At what pressure does the lattice parameter c of SnPbTeS (R3m) come to 20.61 Å, within 0.04 Å? This is answered by calculations with rev-vdW-DF2, carried out in Quantum ESPRESSO. The settings covered by the runs are 0, 1.5, 3, 4.5 and 6 GPa. No other settings can be checked with this data.

The first setting tried is 0 GPa, and the result is 21.26 Å. We know that pressure usually shortens the lattice parameters. With the value so far too high, the next run is placed at 1.5 GPa. It gives 21.02 Å. A linear estimate from the last two runs gives about 4.1 GPa. The next run is therefore at 4.5 GPa, the nearest available setting, and the result is 20.63 Å. Since this falls within the tolerance, the search is complete.